The task: find the biaxial strain in the (001) plane at which HfTi3O8 (C2/m) has a band gap of 1.86 eV, to within 0.01 eV. We compute with PBE in VASP 6.6.1. Only 0, +1.2, +2.4 and +3.6 % are available as settings for the runs.

A first run at 0 % returns 1.91 eV. We start at the end of the available settings, and the value comes out too high. The remaining settings all lie on one side, so we take +2.4 % next and find 1.83 eV. The linear estimate from the last two runs points to about +1.5 %. We run at +1.2 %, the closest available setting, and obtain 1.86 eV. That is close enough to the target 1.86 eV, and the search ends. It takes three runs in total.